**Candidate search for a specified density among crystals of space group C2/m**

Among 12 crystals of space group C2/m, a crystal with a density of 4.40 g/cm³, within 0.30 g/cm³, was sought. Candidates were calculated one after another using r2SCAN in VASP.

Values of mean atomic mass, available in advance for all candidates, are listed here.

```
candidate   mean atomic mass (u)
Sc2Al3InN6                    31
Ca4AgAuO6                     47
Nb2CN                         53
TiW2SnS8                      66
Ti3O5                         28
ZrHf3N4                       85
Ru2W3Si10                     69
Si7Sn                         39
Pd2W3Si4                      97
ZnPb5Te6                     156
BiS2                          91
Ti2VCrC4                      31
```

The choice was guided by earlier results for crystals of space group C2/m: in most of them, a higher mean atomic mass came with a higher density. ZrHf3N4 was calculated first and gave 12.18 g/cm³. The result was above the target, so the next candidate had a lower mean atomic mass. This was Sc2Al3InN6 (31 u), which gave 4.97 g/cm³. To bring the value down toward the target, Ti3O5 was taken next for its lower mean atomic mass of 28 u. The result was 4.27 g/cm³. This crystal was accepted as the one sought, which ended the search.